### Locating a given Debye temperature among crystals of space group Cm

The question considered is which of 12 crystals of space group Cm reaches a Debye temperature of 595.3 K, with a tolerance of 20.0 K. The Debye temperature is computed candidate by candidate, with PET-OMat-S+D3(BJ) in UPET. The candidates and their known mean atomic mass are as follows.

| candidate | mean atomic mass (u) |
|---|---|
| Zn2Hg3Te4Se | 132.2 |
| Si7SnC8 | 25.7 |
| AlGaIn3AsP4 | 64.0 |
| AlGa2In2AsP4 | 59.5 |
| Al2In3SbP4 | 64.4 |
| MgCd5SeS5 | 68.8 |
| Cd3HgTeSe2S | 106.9 |
| ZnBeCdHgS4 | 64.5 |
| Cd4HgTeSe4 | 109.4 |
| Al4B3P7 | 25.5 |
| Al3In3Bi3As2P | 102.8 |
| Cd3HgTe2SeS | 113.0 |

Among crystals of space group Cm, a higher mean atomic mass has mostly gone with a lower Debye temperature in earlier results, and the search uses this as a guide.

The first calculation, for Cd3HgTe2SeS, yields 157.6 K. This result is too low. A crystal with a lower mean atomic mass is therefore next. This is AlGaIn3AsP4, with a mean atomic mass of 64.0 u. It gives 323.7 K. Too low, so the search moves to a lower mean atomic mass. Si7SnC8, with 25.7 u, gives 956.9 K. The straight line through the two most recent results reaches the target at a mean atomic mass of about 47.6 u. AlGa2In2AsP4, whose mean atomic mass of 59.5 u is nearest, yields 348.3 K. The search closes here without a result. According to the results collected and the rule used to guide the search, a crystal meeting the aim would have a mean atomic mass from 25.7 u to 59.5 u, and no untried candidate lies in this range. The closest approach, 348.3 K, belongs to AlGa2In2AsP4.